**Finding the strain along [11-20] under uniaxial stress that gives BaSrO2 (P-6m2) a chosen uniaxial stress**

We want to find the strain along [11-20] under uniaxial stress at which BaSrO2 (P-6m2) has a uniaxial stress of 1.25 GPa, give or take 0.10 GPa. To do so, we run calculations with rigid-ion Morse in LAMMPS. It helps to keep in mind that the calculations cover just -2, -1, +1 and +2 %, and nothing beyond these settings.

The first run, at -2 %, gives -1.35 GPa. The value so far is too low. Since more stretching needs more tensile stress, the next setting to try is +1 %, on the side this points to. It gives 0.64 GPa.

Following a straight line through the latest two runs leads to roughly +1.9 %. At +2 %, the closest setting, the value is 1.24 GPa. This is close enough to the target of 1.25 GPa, so the search stops after three runs.